**Formation energy among crystals that contain hafnium**

Which of 12 crystals that contain hafnium has a formation energy of −0.7216 eV/atom, within a tolerance of 0.1000 eV/atom? To answer this, the formation energy is computed for each candidate in turn with PBE in SIESTA.

Earlier calculations provide the mean nearest-neighbour distance of each candidate, as listed in the following table.

```
candidate     structure  mean nearest-neighbour distance (Å)
Zr3Hf3C2N2           R3                               2.2768
HfNbN2           P4/mmm                               2.2440
Zr2Hf2CN3          C2/m                               2.2894
Ba3HfTi2O9         Pmm2                               2.1349
Hf5Si3         P6_3/mcm                               2.7213
Zr3HfS8           I-42m                               2.5209
Ba3HfSn2O9       P4/mmm                               2.2738
ZrHfN2              R3m                               2.1253
Ba2SrHf3O9        P-3m1                               2.2621
Hf4ZnAlGa5Ag        P-1                               2.7664
Hf2TiRuN4          Pmmm                               2.1926
ZrHfTa2Si4           Pm                               2.5525
```

Among crystals that contain hafnium, previous calculations indicate that a larger mean nearest-neighbour distance generally accompanies a higher formation energy. The search is directed accordingly.

The search begins with Ba3HfTi2O9, for which the calculation gives −3.2928 eV/atom. This result is too low, so a crystal with a larger mean nearest-neighbour distance is taken next: Hf5Si3, whose mean nearest-neighbour distance is 2.7213 Å. It gives −0.7514 eV/atom. This crystal is therefore the one sought, and the search concludes.